In this example we search for a value of the biaxial strain in the (001) plane. At that value, the strain normal to the plane of Sc3AlN4 (I4/mmm) should be 0.55 %, give or take 0.07 %. We use MACE-MPA-0 in MACE 0.3.16 for every run. Only the following settings can be chosen for a run: -1, -0.5, +0.5 and +1 %.

The first run is at −0.5 %. It gives 0.34 %. The current value is too low. Here the physics helps, since a crystal that is stretched in a plane usually gets thinner across it. The next setting is therefore −1 %. It gives 0.68 %. No setting hits the target this time. The neighbours −1 % and −0.5 % give results on either side of 0.55 %. Neither is within the tolerance. The nearer one is −1 %, at 0.68 %. If we join the two results with a straight line, it reaches the target at about −0.81 %.